We search among 10 crystals that contain phosphorus for one with an effective electron mass of 0.511 mₑ within 0.010 mₑ, computing one candidate at a time with r2SCAN in VASP 6.6.1. Before these calculations, we relax the crystal structures with PBE. The following table gives the band gap of the candidates, as obtained in earlier calculations.

```
candidate,band gap (eV)
AlGaSbP (Pmm2),0.50
Al2InP2N (I-4m2),0.65
AlPO4 (P3_121),6.26
Ga4SbAs2P (Pm),0.36
AlGa2BP4 (Pm),0.98
AlGa4P5 (R3m),1.90
Al6InAs6P (Imm2),1.62
Al8AsP7 (R3m),1.60
GaIn3P4 (Cm),0.88
Al2GaP2N (I-4m2),0.74
```

For crystals that contain phosphorus, earlier results link a larger band gap with a larger effective electron mass in most cases. The next choice relies on this. For Al2InP2N, the first candidate, we obtain an effective electron mass of 0.118 mₑ. To raise the result, we pick AlGa4P5, whose band gap is larger at 1.90 eV. The calculation gives 0.346 mₑ. This is too low, so we take a crystal with a larger band gap next: AlPO4, whose band gap is 6.26 eV. It gives 0.513 mₑ. For AlPO4 the value is 0.513 mₑ, close enough to 0.511 mₑ. The search takes three runs.